Search over biaxial strain in the (0001) plane for the target band gap of AlGaIn2O6 (R3)

This memo records a search for the biaxial strain in the (0001) plane at which AlGaIn2O6 (R3) has a band gap of 2.129 eV, within 0.010 eV, using PBE in VASP 6.6.1. Runs are available only at the following settings: -3, -2, -1 and 0 %.

Starting at 0 %, the calculation gives 1.942 eV. First run at an extreme setting: value too low. Remaining settings are all on one side. Next run: −1 %, result 2.048 eV.

A straight line through the last two runs reaches the target at about −1.8 %. The nearest available setting is −2 %, which gives 2.135 eV. The target of 2.129 eV is met within tolerance, and the search stops here.